Screening crystals of space group Fmm2 that contain nitrogen for a specified density

Calculations with MACE-MPA-0 in MACE 0.3.16 are used to find, among 14 crystals of space group Fmm2 that contain nitrogen, one whose density equals 13.73 g/cm³ within 0.50 g/cm³. One candidate is calculated at a time. The mean atomic mass of each candidate is already known and is listed below.

| candidate | mean atomic mass (u) |
|---|---|
| ZrHf6TaN8 | 91 |
| Lu3GeN3O2 | 75 |
| Rb2Ti2Cu2P3N | 50 |
| Al8SbAs4PN2 | 44 |
| Ta2V2CN3 | 65 |
| Hf3Nb5N8 | 70 |
| Ti2W2C3N | 64 |
| Ta4C3N | 97 |
| La3GeN3O2 | 63 |
| Ta2W2C3N | 97 |
| Ta2W2CN3 | 98 |
| Nb4C3N | 53 |
| Y3GeN3O2 | 46 |
| Hf4TaNb2VN8 | 78 |

The choice of candidate is guided by earlier results for crystals of space group Fmm2 that contain nitrogen: where the mean atomic mass is higher, the density is mostly higher as well.

1. For Ta2W2CN3, the first crystal calculated, the density is 15.61 g/cm³.
2. To bring the result down, a crystal with a lower mean atomic mass is chosen, namely ZrHf6TaN8 at 91 u, and it yields 13.05 g/cm³.
3. Too low, so the search moves to a higher mean atomic mass. Ta4C3N, with 97 u, gives 14.02 g/cm³.

The search therefore ends with this crystal, having required three runs in total.